My question here is simple: what biaxial strain in the (010) plane brings the in-plane stress of Cd5Hg3Te8 (Pm) to 0.96 GPa, give or take 0.20 GPa? To find out, I ran Stillinger-Weber calculations in LAMMPS. Only the following settings could be computed: -3, -1.5, +1.5 and +3 %.

At +3 %, the result is 2.04 GPa. So far the value was too high. It is well established that more stretching needs more tensile stress, so the next setting to try was +1.5 %, and it gave 1.04 GPa. Since this is within the tolerance, there was no need for another run.